**A crystal with a chosen formation energy from among crystals that contain potassium**

This search covers 8 crystals that contain potassium and targets a formation energy of -1.21 eV/atom within 0.05 eV/atom. The formation energy is calculated for each candidate in turn, with PBE in the unnamed code.

For each candidate, the volume per atom is already known from earlier calculations:

| candidate | structure | volume per atom (Å³) |
|---|---|---|
| KBiTe2 | R-3m | 38.04 |
| KBa4Bi3O | I4/mcm | 38.96 |
| K2SnPbBr6 | P4/mmm | 41.58 |
| K2Na2H4SeS3 | Cm | 22.05 |
| KSrLaTeO6 | F-43m | 15.43 |
| KTlSnF6 | P3m1 | 17.62 |
| K3Na2Br5 | I4/mmm | 33.97 |
| K2Pb7 | P-3m1 | 36.48 |

Earlier results for crystals that contain potassium show that those with a larger volume per atom mostly have a higher formation energy, which guides our choice among them. Our first calculation, for K3Na2Br5, yields -1.73 eV/atom. The value is too low, and K2SnPbBr6, having a larger volume per atom of 41.58 Å³, is therefore examined. It gives -1.24 eV/atom. The search ends here, since this crystal is the one that matches -1.21 eV/atom.